### Searching crystals that contain hafnium for a target longitudinal speed of sound

The task: find one of 14 crystals that contain hafnium whose longitudinal speed of sound is 3.7 km/s, within 0.1 km/s. We calculate candidates one by one with PET-OMat-S in UPET 0.3.1. Each candidate comes with a known mean atomic mass, listed below.

```
candidate            mean atomic mass (u)
HfTaNb2N4 (P4mm)                    75.16
HfTiV2C2N2 (P4/mmm)                 47.53
MgHfAs2 (I-42d)                     88.16
HfMoSi2C4 (P3m1)                    47.33
HfVN2 (P-3m1)                       64.36
Hf2GaRh (Pmmm)                     132.40
ZrHfTaN3 (P2_1/m)                   82.11
HfTaSiGe (P2_1/m)                  115.04
HfTi2N3 (C2/c)                      52.71
Hf2TiTaO8 (Pmmm)                    59.48
HfAu2S3 (Cc)                       111.44
ZrHf3CN (Amm2)                     108.79
HfZn2Ge (P4/mmm)                    95.47
ZrHf2CN2 (Imm2)                     81.37
```

Among crystals that contain hafnium, a higher mean atomic mass mostly goes with a lower longitudinal speed of sound, as earlier results show. This guides our next pick. Candidate one is HfZn2Ge. The calculation gives 4.0 km/s. Too high. ZrHf3CN has a higher mean atomic mass, 108.79 u. Its result is 5.2 km/s. ZrHf3CN breaks the rule of thumb. Its result moves away from the target. The mean atomic mass alone does not decide. We continue. We need a lower value, so we move to a higher mean atomic mass. Hf2GaRh has 132.40 u and gives 3.8 km/s. This crystal meets the target. No further calculation is needed.